The question addressed here is at which thickness of a film with (110) faces the mean nearest-neighbour distance of LiInO (P4/mmm) comes to 2.0994 Å within 0.0020 Å. Calculations with LDA in VASP provide the answer. Calculations are available only at the settings 4.1, 6.2, 8.3 and 10.4 Å.

A first calculation at 10.4 Å yields 2.0656 Å. The value from the first run, made at the end of the available range, is too low. The search accordingly moves to the settings that remain on one side, beginning with 8.3 Å, which gives 2.0682 Å. Continuing in the same direction, the next run at 6.2 Å gives 2.0768 Å. The last step moved in the right direction but not far enough, so the next run is made at 4.1 Å. It gives 2.0981 Å. The setting 4.1 Å satisfies the target, giving 2.0981 Å. In total, four runs were made.